**Finding the thickness of a hydrogen-capped film with (11-20) faces that gives Si3Ge (R3m) a wanted band gap**

The task: find the thickness of a hydrogen-capped film with (11-20) faces at which Si3Ge (R3m) has a band gap of 0.82 eV, to within 0.03 eV. Each run is an LDA calculation in GPAW 26.7.0. Before these calculations, the structures had been relaxed with a different method, PBEsol. Only the settings 5.8, 7.8, 9.7 and 11.6 Å are available for runs.

Start with 9.7 Å: the result is 0.93 eV. Too high. To learn which way to move, we run a second time at 11.6 Å and get 0.83 eV. The result is within the tolerance, so no more runs are needed. The search took two runs.